Finding the biaxial strain in the (001) plane at which GeSbSe (Pnna) reaches a target mean nearest-neighbour distance

The goal is a mean nearest-neighbour distance of 2.4989 Å for GeSbSe (Pnna), within 0.0010 Å, by adjusting the biaxial strain in the (001) plane. The runs below were done with PBE+D3(BJ) in VASP 6.6.1. Only the following settings can be run: -1.5, -0.75, 0, +0.75 and +1.5 %.

At 0 % the result is 2.4877 Å.

Here it helps to recall that stretching a crystal usually moves its atoms apart. The value is currently too low, so the next run uses +0.75 % and gives 2.4935 Å.

Fitting a straight line to the last two runs gives roughly +1.45 %. Taking the nearest available setting, +1.5 %, the result is 2.4993 Å.

That falls within the tolerance around the target, which ends the search.